Solution: the share of Pb replaced by Sn needed for a given formation energy of La4Pb3 (I-43d)

Problem: find the share of Pb replaced by Sn for which the formation energy of La4Pb3 (I-43d) is -0.6401 eV/atom, within 0.0080 eV/atom. Method: calculations with MACE-MPA-0, carried out in MACE. We are restricted to runs at 0, 16.7, 66.7, 83.3 and 100 %.

Starting at 16.7 %, we obtain -0.6613 eV/atom. This is too low, and a single run does not show which way to go, so a second run is made at 66.7 %. It gives -0.7387 eV/atom. The linear estimate from the last two runs is about 3 %. The closest setting we can use is 0 %, and there the result is -0.6357 eV/atom. Since this value lies within the tolerance, no further run is needed.